It is to be determined which of 12 crystals of space group P-4m2 reaches a band gap of 2.1 eV, with a tolerance of 0.1 eV. The calculations are run one candidate at a time in GPAW, with revPBE. Prior to these calculations, the structures were relaxed with PBEsol.

The mean atomic mass is already known for each candidate and is listed below.

```
candidate      mean atomic mass (u)
ScInN2                         46.9
Al2BiAs                        84.5
Mg3Au8Pd                      146.3
ScTaO4                         48.3
Zn6SeS5                        52.6
LuTaO4                         70.0
ZnCdSe2                        83.9
Al2BiSb                        96.2
Zr3HfO8                        48.3
Ge2SnPb                       117.8
Zn2Co2Ru2SiGe                  68.9
MnZnTe2                        93.9
```

Earlier results for crystals of space group P-4m2 show that those with a higher mean atomic mass mostly have a smaller band gap. This was used to guide the choice of candidates.

For ZnCdSe2, the first candidate, a band gap of 1.0 eV is calculated.

Since the value is too low, a lower mean atomic mass is looked for. ScTaO4 (48.3 u) is chosen and gives 2.6 eV.

The linear estimate from the last two results is a mean atomic mass of about 59.4 u. The remaining candidate nearest to that is Zn6SeS5, at 52.6 u, and it gave 2.1 eV.

With this, the sought crystal is found, and no further candidates were calculated.